### Search over share of W replaced by Nb for a target lattice parameter a in Ta3W5 (Pmmm)

The aim here is to find the share of W replaced by Nb at which Ta3W5 (Pmmm) has a lattice parameter a of 3.2190 Å, within 0.0030 Å. The lattice parameter a was calculated with r2SCAN in GPAW. The setting can take only the values 0, 20, 60, 80 and 100 %, and no other values were available for the calculations.

The first run, at 80 %, gives 3.2803 Å. The value is above the target. Since one run alone cannot tell us which way to go, we tried 60 % next and obtained 3.2634 Å.

A straight line through the last two runs reaches the target at about 7 %. The nearest available setting is 0 %, which gives 3.2128 Å. Since the target falls between the values at 0 % and 60 %, we chose 20 %, which lies between them. This gives 3.2276 Å. Settings 0 % and 20 % are adjacent, and their results enclose the target of 3.2190 Å. Neither is close enough, however. The best available choice is 0 %, which gives 3.2128 Å. Drawing a straight line between the two results, one would expect the target near 8 %.